At what share of Cd replaced by Zn does the lattice parameter a of CdO (P6_3/mmc) reach 3.826 Å, within 0.020 Å? Calculations with PET-OMat-S in UPET answer this. The available settings are 0, 16.7, 50, 83.3 and 100 %. No others can be computed.

Start at 0 %. This gives 3.920 Å. The value from the first run is too high. That run used an extreme setting, so every remaining setting lies on one side. We try 16.7 % next and get 3.836 Å. Close enough to the target of 3.826 Å. The search ends after two runs.